This search looks for the pressure at which the minimum direct gap of V2ZnO6 (C2) comes to 3.518 eV, within 0.005 eV. Each run uses HSE06+D3(BJ) in the unnamed code. Before these calculations, the structures had been relaxed with PBEsol. Only the values 0, 5, 10, 15 and 20 GPa can be sampled in the calculations.

At 15 GPa, the first run gives 3.533 eV. The value is too high. A second run, at 10 GPa, is needed to see which way to go. It gives 3.563 eV.

The value moved away from the target. The next run goes the other way, to 20 GPa. It gives 3.521 eV. The result is within the tolerance, so the search stops. In total we made three runs.

For reference, every run is listed below in the order it was made.

| pressure (GPa) | minimum direct gap (eV) |
|---|---|
| 15 | 3.533 |
| 10 | 3.563 |
| 20 | 3.521 |